The share of S replaced by N at which the lattice parameter c of ScS (rock salt) reaches 4.814 Å within 0.030 Å is sought. It is determined by PBEsol calculations with CP2K 2026.2. Results can be obtained at 0, 33.3, 66.7 and 100 % and at no intermediate or additional settings.

The first run, at 0 %, gives 5.147 Å. The opening run at the outermost setting gave too high a value. The search was accordingly continued on the only side left, with 33.3 %, for which 4.965 Å was obtained.

The linear estimate based on the last two runs is 61 %. Taking the nearest available setting, 66.7 %, yields 4.819 Å. This result lies within the tolerance of the target value, so no further runs were made.